The question is which of 14 crystals that contain oxygen has an elastic constant C44 of 28 GPa, within 3 GPa. We calculate the elastic constant C44 with MACE-MPA-0 in MACE, one candidate at a time. So before starting, here is the formation energy of each candidate, as found in earlier calculations.

| candidate | structure | formation energy (eV/atom) |
|---|---|---|
| SrCaO2 | P-3m1 | -2.851 |
| Sr2MgNb2PbO9 | P-3m1 | -2.742 |
| Sr2TiNbO6 | Fm-3m | -3.116 |
| RbKNb2O6 | R3m | -2.561 |
| YScIn2O6 | R3 | -2.682 |
| InCuO | P4_322 | -0.559 |
| Ba3Ta2SnO9 | P-3m1 | -2.845 |
| K2Si2Pb2O7 | P-3 | -2.273 |
| ZrHfO4 | R-3m | -3.555 |
| AgGeBO4 | I-4 | -1.683 |
| Ba2Zr3PbO9 | P4/mmm | -3.100 |
| Ca5S4O | I4/mmm | -2.243 |
| Al2CuAgO4 | P-6m2 | -2.150 |
| LiHf2BiO6 | Fm-3m | -2.648 |

We can lean on what is known for crystals that contain oxygen. There, those with a higher formation energy have mostly shown a lower elastic constant C44, and this guides the choice.

First we calculate Al2CuAgO4. The result is 35 GPa.

We're over the target, so the next candidate should have a higher formation energy. AgGeBO4 has -1.683 eV/atom, and it comes out at 31 GPa.

That is within the tolerance, so this crystal is the one we were looking for, found after two runs.